Target: a band gap of 0.864 eV for MgCd2SnO4 (Pmm2), within 0.006 eV. Parameter: biaxial strain in the (001) plane. Method: rev-vdW-DF2 in VASP. The calculations were performed on structures previously relaxed with PBE. Permitted settings for the runs: -1.6, -0.8, 0, +0.8 and +1.6 %.

The search starts at 0 %, with a result of 0.898 eV. This is above the target. Since one run does not show which direction to take, a second run is made at −1.6 %. It gives 0.824 eV.

A linear estimate from the last two points puts the target near −0.74 %. The run at −0.8 %, the closest available setting, gives 0.862 eV. This is within the tolerance, and the search ends.